Among 13 crystals that contain gallium, we seek one with an effective hole mass of 0.240 mₑ, allowing a deviation of 0.040 mₑ. Each candidate is calculated separately with PBEsol, using VASP. The table below shows the band gap of every candidate, as known from earlier calculations.

| candidate | structure | band gap (eV) |
|---|---|---|
| Ga4Te2SeS | Cm | 0.3 |
| Al3Ga3InP7 | Cm | 1.4 |
| Al3Ga3Sb2As3P | Cm | 0.8 |
| Al4GaP5 | Cm | 1.5 |
| Sc5GaIn2N8 | Cm | 1.0 |
| Zn6Al3GaO12 | Cm | 1.5 |
| Al2Ga5InP8 | Cm | 1.2 |
| Ga5In3N8 | Pm | 0.8 |
| YGaN2 | R3m | 1.1 |
| ScAlGa3InN6 | R3 | 1.8 |
| AlGaIn4As2P4 | C222 | 0.6 |
| Al5GaSb5As | Pm | 0.4 |
| AlGa2BAs4 | Cm | 0.5 |

In earlier results for crystals that contain gallium, a larger effective hole mass mostly appears together with a larger band gap, and the search used this relation to decide which candidates to calculate.

The search begins with Al3Ga3InP7, and the calculation gives 0.286 mₑ.

That result is too high, so the next candidate is a crystal with a smaller band gap: Al2Ga5InP8, whose band gap is 1.2 eV. It gives 0.301 mₑ.

The result for Al2Ga5InP8 moved away from the target, against the rule of thumb, which shows that the band gap is not all that matters. The search continues from here. Since the value lies above the target, the search moves to a smaller band gap and takes YGaN2 (1.1 eV), which yields 2.208 mₑ.

Contrary to the rule of thumb, YGaN2 took the value further from the target. The band gap evidently does not decide the outcome by itself, and the search goes on. Being above the target, this calls for a smaller band gap. The next candidate is therefore Ga4Te2SeS, whose band gap of 0.3 eV leads to 0.236 mₑ.

This crystal is the one that was looked for, and the search stopped here.